Search for the shear strain between [110] and [001] at which AlNi (CsCl type) reaches a target maximum zone-centre phonon frequency without LO shift

The target is a maximum zone-centre phonon frequency without LO shift of 194.5 cm⁻¹ for AlNi (CsCl type), with an accepted deviation of 5.0 cm⁻¹. The required shear strain between [110] and [001] is found from a series of CHGNet 0.3.0 calculations in the chgnet package. The available settings are limited to 0, +1.5, +3 and +4.5 %, and no runs are possible at other values.

The first run is made at 0 % and gives 144.7 cm⁻¹. The first run was made at the extreme setting of the range, and the value obtained there was too low. Only settings on one side remain, so +3 % is run next. It gives 202.8 cm⁻¹. The runs at 0 % and +3 % lie on either side of the target, so an intermediate setting of +1.5 % is used. This gives 179.2 cm⁻¹. A setting within the tolerance is not found. The results for the adjacent settings +1.5 % and +3 % lie on either side of the target of 194.5 cm⁻¹, each outside the tolerance. Of the two, +3 % is closer, at 202.8 cm⁻¹. The target is estimated to be reached at about +2.5 % by a straight line between them.